### Matching a desired minimum optical phonon frequency within a set of crystals that contain gallium

In this example we ask which of 10 crystals that contain gallium has a minimum optical phonon frequency of 122.1 cm⁻¹, within 4.0 cm⁻¹. The minimum optical phonon frequency is calculated for one candidate at a time, using r2SCAN in the unnamed plane-wave code.

Earlier calculations have already given the bulk modulus of every candidate. These values are collected in the following table.

```
candidate    structure  bulk modulus (GPa)
GaIn3N4          P-43m               151.8
Ga2SbAs          P-4m2                61.4
AlGaBN3           P3m1               232.3
AlGaRu2        Heusler               224.9
AlGa2In3Sb6       C222                48.5
TaGaCd2As4        Pmm2                61.9
AlGaInP3          Imm2                81.5
Ga2CdO4            I-4                84.4
Al2GaSbAs2        P3m1                65.5
AlGa3In2N6        P3m1               173.4
```

For crystals that contain gallium, earlier results suggest a simple rule: where the bulk modulus is higher, the minimum optical phonon frequency is mostly higher as well. We let this rule guide the search.

To begin with, we calculate AlGaRu2 and find a minimum optical phonon frequency of 177.9 cm⁻¹.

This is too high, so we next choose a crystal with a lower bulk modulus: GaIn3N4, whose bulk modulus is 151.8 GPa. It gives 121.1 cm⁻¹.

With this result we have found the crystal we were looking for, and no further candidates need to be examined.